The aim is to find the biaxial strain in the (001) plane at which the mean nearest-neighbour distance of ZnCd2Se3 (I-4m2) comes to 2.5643 Å, within 0.0010 Å, using Stillinger-Weber calculations in LAMMPS. The accessible settings are limited to 0, +1, +2 and +3 %, and no intermediate values can be run.

A first run at 0 % yields 2.5450 Å. Because stretching a crystal usually moves its atoms apart, a value that is too low indicates which side to search next. The choice is +2 %, giving 2.5646 Å. This meets the target of 2.5643 Å within the tolerance, and no further runs are needed after two runs.